### A target Fermi velocity among crystals of the Cu3Au type

The task is to find, among 14 crystals of the Cu3Au type, a crystal with a Fermi velocity of 5.16 ×10⁵ m/s, to within 0.30 ×10⁵ m/s, calculating one candidate at a time with r2SCAN+rVV10 in the unnamed plane-wave code.

Here is the mean nearest-neighbour distance for each candidate, taken from earlier calculations:

| candidate | mean nearest-neighbour distance (Å) |
|---|---|
| NbIr3 | 2.75 |
| PdRu3 | 2.68 |
| Mg3Sc | 3.18 |
| Co3W | 2.51 |
| HfIr3 | 2.78 |
| Al3Pt | 2.75 |
| Ni3Pt | 2.55 |
| Mg3Cd | 3.11 |
| Mg3Al | 3.08 |
| LuMg3 | 3.24 |
| PtRu3 | 2.69 |
| Fe3Pt | 2.64 |
| TaIr3 | 2.75 |
| Ni3Ge | 2.49 |

What guides the choice is a trend in earlier results for crystals of the Cu3Au type: where the mean nearest-neighbour distance is larger, the Fermi velocity is mostly higher too. Beginning with Mg3Al, we get a Fermi velocity of 10.49 ×10⁵ m/s. We're above the target, so we pick Ni3Pt, whose mean nearest-neighbour distance of 2.55 Å is smaller. That gives 3.02 ×10⁵ m/s. Drawing a straight line through the last two points, the target should sit near a mean nearest-neighbour distance of 2.70 Å. The closest remaining candidate is PtRu3, at 2.69 Å, which gives 6.38 ×10⁵ m/s. Following a straight line through the last two results lands at a mean nearest-neighbour distance near 2.64 Å. Fe3Pt, at 2.64 Å, is the nearest remaining match, and it gives 3.13 ×10⁵ m/s. The linear estimate from the last two results is a mean nearest-neighbour distance of about 2.67 Å. Of those left, PdRu3 is nearest, with 2.68 Å, and it comes out at 5.38 ×10⁵ m/s. So the search stops here, since this crystal is the one we were after, found after five runs.